Calculations with PET-OMat-S in UPET 0.3.1 are used to determine the biaxial strain in the (0001) plane at which Al2Ga2Sb3P (P3m1) attains a density of 4.22 g/cm³, to within 0.02 g/cm³. The search is confined to the settings -3, -1.5, 0, +1.5 and +3 %, since these are the only ones at which a run can be made.

We begin at +1.5 %, where the calculation gives 4.33 g/cm³. It is known that stretching a crystal usually lowers its density. With the current value too high, this fixes the side on which the search must continue, and the run with +3 % returned 4.23 g/cm³. The value is within the tolerance, so the search stops at this point.